Goal: a volume per atom of 25.96 Å³ for Ga2In2Se3S (P3m1), within 0.02 Å³, set by strain along [11-20] under uniaxial stress. All runs are PBE+D3(BJ) calculations in the unnamed code. Permitted settings for the runs are -3, -2, -1 and 0 %. Intermediate values are not available.

A first calculation at 0 % yields 26.11 Å³.

The current value is too high, and stretching a crystal usually gives it more volume. The search therefore moves to -1 %. The result there is 25.97 Å³.

With this result inside the tolerance, the search ends. It took two runs.